Which of 14 crystals of space group Cm has a density of 7.6 g/cm³, to within 0.1 g/cm³? The density is obtained candidate by candidate from PET-OMat-S+D3(BJ) calculations in UPET.

Already known for all candidates is the mean atomic mass, shown in the table below.

| candidate | mean atomic mass (u) |
|---|---|
| HgSnSe2 | 119.3 |
| AlIn3As4 | 83.9 |
| Bi6Te3Se4S2 | 134.4 |
| Mg5PbTe2Se4 | 75.0 |
| AlInSbP | 73.6 |
| GaInAs2 | 83.6 |
| AlGa2In3Se3S3 | 70.3 |
| Al3InSb2P2 | 62.7 |
| ZrHf3Se3S5 | 85.3 |
| Al2Ga5InSb8 | 93.2 |
| Al2Ga5InP8 | 47.8 |
| Mo2TeS3 | 69.3 |
| AlGa5Sb6 | 92.2 |
| Al2Ga5InAs8 | 69.8 |

Earlier results for crystals of space group Cm show that those with a higher mean atomic mass mostly have a higher density. This trend guides the choice of candidates.

Calculated first, AlIn3As4 has a density of 5.2 g/cm³.

As the result falls short of the target, the next candidate has a higher mean atomic mass. This is Bi6Te3Se4S2, at 134.4 u, which gives 7.6 g/cm³.

This crystal is therefore the one sought, and the search ends.